The goal is a minimum direct gap of 6.2 eV, within 0.2 eV, found among 11 crystals of space group R3m. The minimum direct gap of each candidate is calculated in turn with HSE06 in the unnamed plane-wave code. All structures had been relaxed with PBEsol before these calculations. The candidates and their known mean atomic mass are as follows.

| candidate | mean atomic mass (u) |
|---|---|
| Y2ScGaN4 | 43.6 |
| HgPbAsBr | 140.7 |
| Zr2AuIrSn2 | 134.8 |
| Al4GaP5 | 33.3 |
| Al4GaAs5 | 55.2 |
| CuScO2 | 35.1 |
| TiSi3O8 | 21.7 |
| Al4GaN5 | 24.8 |
| Al4GaSb5 | 78.6 |
| In4TeSeC2 | 86.2 |
| GaIn4As5 | 90.4 |

The choice is guided by earlier results for crystals of space group R3m. There, crystals with a higher mean atomic mass mostly had a smaller minimum direct gap. The search opens with Al4GaSb5, whose minimum direct gap is 1.4 eV. The last result sits below the target. Next comes TiSi3O8, with its lower mean atomic mass of 21.7 u, and it gives 6.2 eV. This is the crystal we were looking for, so the search stops here.